Using PET-OMAD-S in UPET, we search for the pressure that gives CaSe (rock salt) a maximum zone-centre phonon frequency without LO shift of 207.98 cm⁻¹, within 2.00 cm⁻¹. At settings other than 0, 2, 4 and 6 GPa, no runs could be done.

Starting at 2 GPa gives a value of 194.72 cm⁻¹.
Because the value is too low and one run gives no direction, a second calculation is done at 4 GPa. The result is 208.26 cm⁻¹.
This meets the target within the tolerance, which ended the search.